For ZnS (P6_3mc), the aim is a volume per atom of 20.090 Å³, within 0.030 Å³, by adjusting the biaxial strain in the (0001) plane. Each run is calculated with Stillinger-Weber in LAMMPS 22 Jul 2025. Runs could be performed at 0, +1, +2 and +3 % and at no other settings.

The search starts at 0 %, which gives 19.749 Å³. Since stretching a crystal usually gives it more volume and the present value is too low, +1 % is the natural next setting. It yields 19.924 Å³.

By a linear estimate from the last two runs, the target lies at about +1.9 %. The nearest setting, +2 %, yields 20.105 Å³. This is close enough to the target, and three runs suffice.